We now ask which of 14 crystals that contain sulfur has a mean nearest-neighbour distance of 3.0830 Å, within 0.0200 Å. The mean nearest-neighbour distance is calculated with SevenNet-l3i5 in SevenNet, one candidate at a time.

The table below lists the mean atomic mass of each candidate, which is already known.

```
candidate,structure,mean atomic mass (u)
Sc4S3O3,P2/m,32
Ca2Zr2Se5S,Amm2,69
PtS,rock salt,114
TaPb2AsS6,C2/m,86
Ge3SnTe2S2,Pm,82
Mg3CdS4,P-43m,39
Zr2SO3,Pmn2_1,44
Mg4MnS5,P3m1,31
NaLiMn2S4,Pmm2,34
Zn3SnS4,Cmmm,55
Pb4TeS3,Pm-3m,132
Ca4Zr4S7O5,P1,41
ZnCd3Te2SeS,Pm,96
CaLi2ZrS4,Pc,34
```

The choice is guided by what earlier results show for crystals that contain sulfur. Within this group, a higher mean atomic mass mostly comes with a larger mean nearest-neighbour distance.

For Zr2SO3, the first crystal we calculate, the mean nearest-neighbour distance is 2.2555 Å. We are below the target, and a crystal with a higher mean atomic mass comes next: Pb4TeS3, at 132 u. Its result is 3.0804 Å. With this, the target of 3.0830 Å is met, and the search among the crystals ends.